At which share of As replaced by Sb does the mean nearest-neighbour distance of Al6As5P (Pm) come to 2.43 Å, within 0.01 Å? The question is addressed by calculations with r2SCAN, carried out in VASP 6.6.1. Because the runs were restricted to 0, 40, 60, 80 and 100 %, intermediate settings are not considered here.

For the first run, at 80 %, the value obtained is 2.53 Å. Too high a value after one run leaves the direction open, so 60 % is tried next and gives 2.51 Å. Since the last step did not go far enough, the setting is moved further in the same direction, to 40 %, where the result is 2.47 Å. Although the last step went the right way, it fell short, so the next run is made further on at 0 %. It yields 2.43 Å. The result is close enough to the target value of 2.43 Å, so the search ends after four runs.

All calculations made in the course of the search appear in the following table, in chronological order.

```
share replaced (%)  mean nearest-neighbour distance (Å)
80                                                 2.53
60                                                 2.51
40                                                 2.47
0                                                  2.43
```